For ScN (rock salt), the share of Sc replaced by Al is varied until the mean nearest-neighbour distance reaches 2.2397 Å, within 0.0100 Å. Each value comes from PBEsol in the unnamed code. Runs are only possible at the settings 0, 25, 50, 75 and 100 %.

The first run, at 50 %, gives 2.1449 Å.

That is too low, and one run does not show which way to go, so a second run is made at 25 %. It gives 2.1944 Å.

The last two runs, joined by a straight line, point to about 2 %. The closest setting we can use is 0 %, giving 2.2330 Å.

This is within the tolerance, so the search ends.